# Strain along [0001] under uniaxial stress as a means to set the mean nearest-neighbour distance of TiSi6C7 (R3m)

The aim here is to find the strain along [0001] under uniaxial stress that gives TiSi6C7 (R3m) a mean nearest-neighbour distance of 1.890 Å, within 0.001 Å. All runs use PET-OMat-S, in UPET. Values can be obtained at -1.5, -0.75, 0, +0.75 and +1.5 %, but not in between.

The first setting is 0 %. It gives 1.905 Å. The next run uses -0.75 % and gives 1.898 Å. This choice follows from the last result, which was too high, and from the fact that stretching a crystal usually moves its atoms apart. A straight line through the last two runs reaches the target at about -1.61 %. The nearest setting available is -1.5 %. It gives 1.891 Å. The result is close enough to the target. The search took three runs.